Finding the biaxial strain in its plane that gives BiSbSe3 (single layer) the wanted film height

At what biaxial strain in its plane does the film height of BiSbSe3 (single layer) come to 6.82 Å, to within 0.01 Å? I looked for it with PET-OMAD-S+D3(BJ), run in UPET 0.3.1. Any run would have to use one of 0, +0.75, +1.5 and +2.25 %.

Starting at 0 %, I got 6.94 Å. My first run sat at the very end of the available settings. Its value came out too high. So the search can only move in one direction. I ran +1.5 % next. The result is 6.81 Å. That result meets the target within the tolerance. No further runs are needed.